## Protocol: setting the band gap of CaZn2P2 (P-3m1) through the pressure

We look for the pressure that brings the band gap of CaZn2P2 (P-3m1) to 0.646 eV within 0.010 eV, calculating with LDA in FLEUR. Lattice and atomic positions were taken from an earlier relaxation carried out with PBEsol. Calculations are available only at the following settings: 0, 5, 10 and 20 GPa.

A first calculation at 0 GPa returns 0.680 eV.

The value obtained at the extreme setting used first is too high. This leaves only the settings on one side to be examined, beginning with 10 GPa, for which the calculation gives 0.573 eV.

The last two runs, joined by a straight line, point to roughly 3.2 GPa. The closest setting that can be used is 5 GPa, and it yields 0.624 eV.

The target of 0.646 eV is bracketed by the neighbouring settings 0 GPa and 5 GPa, but it is reached by neither of them within the tolerance. The smaller deviation belongs to 5 GPa, with 0.624 eV. Drawing a straight line between the two results, the target would lie at about 3.0 GPa.